Among 8 crystals of four elements, the aim is to find one with an effective hole mass of 0.168 mₑ, within 0.020 mₑ, calculating one candidate at a time with r2SCAN+rVV10 in VASP 6.6.1. Structural relaxation had already been done with rVV10, and the calculations use those structures.

For each candidate, the band gap is already known from earlier calculations and is given in the following table.

| candidate | structure | band gap (eV) |
|---|---|---|
| GeBiSbTe4 | R-3m | 0.5 |
| ScGe2SbTe5 | P3m1 | 0.4 |
| InGeSb3S7 | P3m1 | 0.7 |
| ScBiSb2Te6 | Cm | 0.7 |
| GeBiSb3Te7 | P3m1 | 0.4 |
| GeBiSb3S7 | P3m1 | 0.6 |
| Ge4TeSe2S | Pm | 0.8 |
| GeSb2Te2Se2 | R3m | 0.4 |

Within crystals of four elements, earlier results show that the effective hole mass is mostly larger where the band gap is larger. This tendency guides the selection.

First, GeBiSb3Te7 is calculated, giving an effective hole mass of 0.058 mₑ.

Next comes GeBiSbTe4, chosen for its larger band gap of 0.5 eV because the last result was too low, and it yields 0.082 mₑ.

The result is too low, so the next candidate should have a larger band gap: GeBiSb3S7, at 0.6 eV, which gives 0.383 mₑ.

After three runs, the search ends without a match. Going by the results so far and the rule that guided the search, the wanted crystal should have a band gap between 0.5 eV and 0.6 eV, yet none of the untried candidates falls in that range. The closest result was that of GeBiSbTe4, with 0.082 mₑ.